Finding the biaxial strain in the (100) plane that gives Al3Ga2As2P3 (Cm) the wanted minimum direct gap

Let's find which biaxial strain in the (100) plane brings the minimum direct gap of Al3Ga2As2P3 (Cm) to 1.69 eV, within 0.01 eV. The calculations use LDA in CP2K. Runs exist for -4.5, -3, -1.5 and 0 %. Those are the only settings we can pick from.

We start at 0 % and get 1.72 eV. So the opening run was at the edge of the range, and it gave too high a value. There is no room to go further out, which means every remaining candidate is on one side. We take −3 % next and get 1.63 eV.

If we draw a straight line through the last two runs, it reaches the target at about −1.0 %. The nearest setting we can use is −1.5 %, and that gives 1.69 eV. So the result falls within the tolerance, and the search is finished after three runs.